Calculations with PET-OMat-S in UPET were used to determine at which strain along [001] under uniaxial stress the volume per atom of Hf2Ti3N5 (C2/m) comes to 10.624 Å³, within 0.005 Å³. Runs are available at 0, +0.75, +1.5 and +2.25 % and at no other settings, which means the setting in question can only be one of these.

The first run, at +0.75 %, gives 10.589 Å³.

It is known that stretching a crystal usually gives it more volume. With the current value too low, this pointed the search toward +1.5 %, and the run there gave 10.624 Å³.

That is close enough to 10.624 Å³ to fall within the tolerance, and no further runs were needed.